Target: a minimum direct gap of 0.616 eV for ZrPtS4 (P2/m), within 0.005 eV. The biaxial strain in the (100) plane is varied. Runs use LDA (VWN) in FLEUR. Relaxation of the structures was done earlier, with PBE+D3(BJ). Runs are available only at -3, -2, -1 and 0 %.

At 0 %, the first run gives 0.709 eV. The first run sat at an extreme setting and came out too high. That leaves settings on one side only. −1 % is next. It gives 0.676 eV. The last two runs, joined by a straight line, point to about −2.8 %. The closest available setting is −3 %, which gives 0.615 eV. That is close enough to 0.616 eV. Search done after three runs.

All runs are listed below in the order in which they were made.

```
strain (%)  minimum direct gap (eV)
0                             0.709
−1                            0.676
−3                            0.615
```